We search 11 crystals that contain lanthanum for one whose mean nearest-neighbour distance equals 2.107 Å within 0.040 Å. Each candidate in turn gets a calculation with PBEsol in Quantum ESPRESSO. The known mean atomic mass of all candidates appears in the following table.

```
candidate           mean atomic mass (u)
LaScAl2O6 (P4/mmm)                  33.4
KLaO2 (R-3m)                        52.5
LiLaF4 (P-6m2)                      37.0
LaPd2P2 (I4/mmm)                    82.7
La2VPtO6 (P4/mmm)                   62.0
CaLa2FeO6 (R-3)                     47.0
KLaS2 (R-3m)                        60.5
CsLaSn2O6 (I-42m)                   60.5
La3Rh2 (R-3)                       124.5
La2PtSnO6 (R-3)                     68.8
LaI3 (P6_3/m)                      129.9
```

Among crystals that contain lanthanum, a higher mean atomic mass mostly goes with a larger mean nearest-neighbour distance, as earlier results show. The search uses this to choose its candidates.

For La3Rh2, the first candidate, the calculated mean nearest-neighbour distance is 2.897 Å. The result lies above the target. We therefore turn to La2PtSnO6, whose mean atomic mass of 68.8 u is lower, and obtain 2.151 Å. A linear estimate gives a mean atomic mass of about 65.5 u. La2VPtO6 comes nearest among the remaining candidates, with 62.0 u, and its result is 2.121 Å. So the search ends here, with the crystal it looks for.